Volume per atom of KMgF3 (cubic perovskite) as a function of uniaxial strain along z

Which uniaxial strain along z brings the volume per atom of KMgF3 (cubic perovskite) to 13.02 Å³, within 0.02 Å³? PBEsol calculations in the unnamed plane-wave code are made at several settings to find out. The available settings are limited to 0, +0.6, +1.8, +2.4 and +3 %.

The first run, at 0 %, gives 12.72 Å³. So far the value was too low. The next setting, +1.8 %, lies on the side indicated by the fact that stretching a crystal usually gives it more volume. Its result was 12.95 Å³. By a straight line through the two latest values, the target lies at about +2.35 %. At +2.4 %, the nearest setting, the result is 13.02 Å³. This lies within the tolerance of the target, so the search ends.